Which of 13 crystals that contain mercury has a mean nearest-neighbour distance of 2.5503 Å, within 0.0200 Å? The mean nearest-neighbour distance is calculated with WC in SIESTA, one candidate at a time. The mean atomic mass of each candidate is already known:

| candidate | structure | mean atomic mass (u) |
|---|---|---|
| Cd2Hg5Te7 | R3m | 151.50 |
| HgS | zinc blende | 116.33 |
| MgHgSi2S6 | R3 | 47.34 |
| Au2HgSiSe4 | I-42m | 117.31 |
| CdHg3Te4 | P-4m2 | 153.07 |
| HgPbTeSe | P3m1 | 153.59 |
| Na2HgSI | P4/mmm | 81.11 |
| Ti3Hg | Pm-3n | 86.05 |
| Mg3HgTe2S2 | P3m1 | 74.10 |
| HgSO4 | F-43m | 49.44 |
| Zn5Hg2SeS6 | R3m | 71.39 |
| Cd2Hg5S7 | R3m | 103.73 |
| Cd2Hg5Se7 | R3m | 127.18 |

In earlier results for crystals that contain mercury, mean atomic mass and mean nearest-neighbour distance mostly rise together. A candidate with a higher mean atomic mass is therefore expected to have a larger mean nearest-neighbour distance.

HgPbTeSe comes first. Its mean nearest-neighbour distance is 2.8000 Å. Above the target. Cd2Hg5Se7 has a lower mean atomic mass, 127.18 u, and gives 2.6731 Å. By a straight line through the two latest results, the target lies near a mean atomic mass of 101.62 u. Cd2Hg5S7, at 103.73 u, is nearest and gives 2.5532 Å. This is the crystal that was looked for, so the search ends.